Solution: the pressure needed for a given lattice parameter a of ZrSnPb2O6 (P4/mmm)

At which pressure does the lattice parameter a of ZrSnPb2O6 (P4/mmm) reach 4.1216 Å, within 0.0060 Å? Calculations with r2SCAN in VASP answer this. Runs are possible at 0, 4, 8 and 16 GPa and at no other setting.

The search begins with a run at 16 GPa, which gives 4.0258 Å. The value so far is too low. Since pressure usually shortens the lattice parameters, the next setting to try is 4 GPa, which gives 4.1033 Å. A straight line through the last two runs reaches the target at about 1.2 GPa. The nearest available setting is 0 GPa, which gives 4.1344 Å. No setting meets the target. The target of 4.1216 Å falls between the results for 0 GPa and 4 GPa, two neighbouring settings, yet both miss it by more than the tolerance. The nearest result comes from 0 GPa, at 4.1344 Å, and a straight line between the two gives roughly 1.6 GPa.

The table below lists every run described above, in the order in which it was made.

```
pressure (GPa)   a (Å)
16              4.0258
4               4.1033
0               4.1344
```